The question here is which of 11 crystals of two elements has a density of states near the Fermi level of 0.373 states/eV per atom, within 0.020 states/eV per atom. The density of states near the Fermi level is calculated one candidate at a time with vdW-DF-cx in Quantum ESPRESSO 7.5. These calculations start from structures that had previously been relaxed with PBEsol. Known values of the mean atomic mass for the candidates are collected in this table.

| candidate | structure | mean atomic mass (u) |
|---|---|---|
| Ta3W4 | I4mm | 182.6 |
| Rb3Bi2 | C2/c | 134.9 |
| W3Mo2 | C2/m | 148.7 |
| SiSn3 | P-6m2 | 96.1 |
| SiPb3 | P-6m2 | 162.4 |
| MoN | P6_3/mmc | 55.0 |
| NbSi2 | I4/mmm | 49.7 |
| W4Mo3 | I4mm | 146.2 |
| NbP2 | I4/mmm | 51.6 |
| InP | rock salt | 72.9 |
| NbAs2 | I4/mmm | 80.9 |

Since earlier results for crystals of two elements show that a higher mean atomic mass mostly goes with a higher density of states near the Fermi level, the mean atomic mass serves as a guide in this search.

For InP, the first crystal calculated, the result is 0.529 states/eV per atom.

This is too high, so a crystal with a lower mean atomic mass is next: NbSi2, whose mean atomic mass is 49.7 u. It gives 0.317 states/eV per atom.

A straight line through the last two results places the target at a mean atomic mass of about 55.8 u. The closest remaining candidate is MoN (55.0 u), which gives 0.378 states/eV per atom.

Since this is within the tolerance of the target, no further crystals need to be examined.